Our aim is a mean nearest-neighbour distance of 2.115 Å for In2O3 (Pbcn), within 0.004 Å. The setting to vary is the share of In replaced by Sc, and each run is an SCAN calculation in VASP 6.6.1. Runs can be done at 0, 25, 50, 75 and 100 %, but not at any setting in between or beyond.

A first calculation at 0 % yields 2.143 Å. The value from the first run, taken at one end of the settings, is too high. Settings on one side are all that is left to try. Next comes 50 %, giving 2.089 Å. From a straight line through the two latest results, the target should be reached at about 26 %. Running at 25 %, the nearest option, gives 2.116 Å. That falls close enough to 2.115 Å, and the search is done.